### AlN (zinc blende): finding the biaxial strain in the (001) plane that gives the wanted in-plane stress

At which biaxial strain in the (001) plane does the in-plane stress of AlN (zinc blende) come to −3.2 GPa, within 0.3 GPa? We run MEAM calculations in LAMMPS to find out. At present the workflow accepts just the settings -1.6, -0.8, +0.8 and +1.6 %.

Our first run uses −0.8 % and returns −1.6 GPa.

The last run leaves the value too high. It is known that more stretching needs more tensile stress. Accordingly, the next run takes −1.6 %, giving −3.4 GPa.

That meets the tolerance, and the search for −3.2 GPa ends here.

By interpolation, the setting for exactly −3.2 GPa is about −1.511 %.